### Biaxial strain in the (001) plane and the electronic permittivity of TiO2 (I4_1/amd)

This search looked for the biaxial strain in the (001) plane that brought the electronic permittivity of TiO2 (I4_1/amd) to 6.758, within 0.006, using PBE calculations in VASP 6.6.1. The calculations could be set up only at the following settings: -1.2, 0, +1.2 and +2.4 %.

The first run, at 0 %, gave 6.716.

The value fell short of the target, and one run alone gave no direction. A run at -1.2 % followed and gave 6.664.

The straight line through the two latest points met the target at about +1.0 %. At +1.2 %, the nearest available setting, the result was 6.758.

The result matched the target of 6.758 within the tolerance, and no further runs were made.